### Matching a wanted formation energy among crystals of space group Pmc2_1

One by one, 9 crystals of space group Pmc2_1 can be calculated with PBE in VASP. The question is which of them has a formation energy of −0.4481 eV/atom, within 0.0200 eV/atom. Earlier calculations supply one number per candidate, the mean nearest-neighbour distance:

```
candidate  mean nearest-neighbour distance (Å)
CoNiSi2                                   2.28
Ga2SbP                                    2.47
TiPtGe2                                   2.57
ZnCuS2                                    2.29
Pt4Si3Ge                                  2.45
VPdSi2                                    2.46
Hf2TeSO10                                 1.73
ZnCuSe2                                   2.42
ZnCuO2                                    1.99
```

Within crystals of space group Pmc2_1, earlier results link a larger mean nearest-neighbour distance to a higher formation energy in most cases. That link steers the choice.

1. Calculated first, VPdSi2 yields a formation energy of −0.3737 eV/atom.
2. The result is too high. Aiming lower, we pick a candidate with a smaller mean nearest-neighbour distance, namely ZnCuSe2 with 2.42 Å, and obtain −0.3687 eV/atom.
3. Contrary to the rule of thumb, ZnCuSe2 lands further from the target, a sign that mean nearest-neighbour distance alone does not decide the outcome. We go on. Since the result is too high, the search turns to CoNiSi2, whose mean nearest-neighbour distance is smaller at 2.28 Å. Its result is −0.5339 eV/atom.
4. A straight-line estimate from the last two runs calls for a mean nearest-neighbour distance of around 2.35 Å. Next comes ZnCuS2, the nearest remaining candidate at 2.29 Å, which gives −0.4335 eV/atom.

This crystal meets the target, and the search stops here.